Matching a target density within a set of crystals that contain antimony

The task is to find, among 15 crystals that contain antimony, a crystal with a density of 7.77 g/cm³, within 0.20 g/cm³. Each candidate is calculated in turn with MACE-MPA-0 in MACE. The candidates and their mean atomic mass, which is known in advance, are as follows.

| candidate | structure | mean atomic mass (u) |
|---|---|---|
| Tl9Sb2AsS9 | P3m1 | 116.50 |
| Ga3Sb2P | C222_1 | 80.61 |
| AlIn5Sb5P | Cm | 103.40 |
| Ni5CuSb2 | Amm2 | 75.07 |
| Al4Ga4Sb3As5 | Pm | 70.42 |
| ZnSnSbP | Pmm2 | 84.21 |
| K2Ca2SbAs | P4mm | 59.17 |
| CuSbTe2 | R-3m | 110.13 |
| YSb5O12 | R-3m | 49.43 |
| BiSb3 | R-3m | 143.56 |
| CaZn2SbAs | P3m1 | 73.50 |
| Al2SbAs | R3m | 62.66 |
| DyNiSb | half-Heusler | 114.32 |
| BaSrPt2Sb6 | Amm2 | 134.57 |
| LaLuBiSb | R3m | 161.16 |

For crystals that contain antimony, earlier results suggest a simple guide: a higher mean atomic mass usually comes with a higher density. First up is ZnSnSbP. Its density is 5.08 g/cm³. That is too low, so the next candidate should have a higher mean atomic mass: BaSrPt2Sb6, with 134.57 u. It gives 7.90 g/cm³. That lies close enough to 7.77 g/cm³, so this is the crystal the search was meant to find.